Adjustment of biaxial strain in the (10-10) plane to reach a chosen volume per atom for ScAlN2 (R-3m)

At which biaxial strain in the (10-10) plane the volume per atom of ScAlN2 (R-3m) reaches 9.669 Å³, within 0.010 Å³, is determined below by a series of PBEsol calculations in Quantum ESPRESSO 7.5. The available runs are restricted to the settings -1, -0.5, 0, +0.5 and +1 %.

The search starts at +0.5 %, where the result is 9.811 Å³.

As the current value is too high and stretching a crystal usually gives it more volume, the search moves to -0.5 %. The result there is 9.667 Å³.

The value is within the tolerance of the target, so the search stops here, after two runs in total.

An interpolation between the runs gives about -0.486 % for exactly 9.669 Å³.